Calculations with PBEsol in VASP 6.6.1 are used to find the biaxial strain in the (0001) plane at which the in-plane stress of Al2Ga2Sb3P (P3m1) equals 2.86 GPa to within 0.30 GPa. No settings other than -3, -1.5, +1.5 and +3 % can be run.

At -1.5 %, the first calculation yields -2.04 GPa. Status: the value is too low. It is known that more stretching needs more tensile stress. Setting +1.5 % lies on the side this indicates, and its result is 1.83 GPa. A straight line through the last two runs reaches the target at about +2.3 %. The nearest available setting, +3 %, gives 3.49 GPa. Between +1.5 % and +3 % there is no further setting to try, and the target of 2.86 GPa sits between their results without either being close enough. The nearest value is 3.49 GPa, from +3 %. Interpolation between the two points puts the target at about +2.4 %.